At which thickness of a film with (101) faces does the mean nearest-neighbour distance of NiRu (P4/mmm) reach 2.50 Å, within 0.01 Å? I ran PBE calculations in VASP to find out. For this check, the available settings are 4.2, 8.5, 12.7 and 17 Å, so the answer has to come from one of those.

First run at 4.2 Å: 2.48 Å. The value from the first run is too low, and that run used the end setting of the range. So the only settings worth trying are on the opposite side. With 8.5 Å the result is 2.50 Å. Good enough. The search ends here, after two runs in total.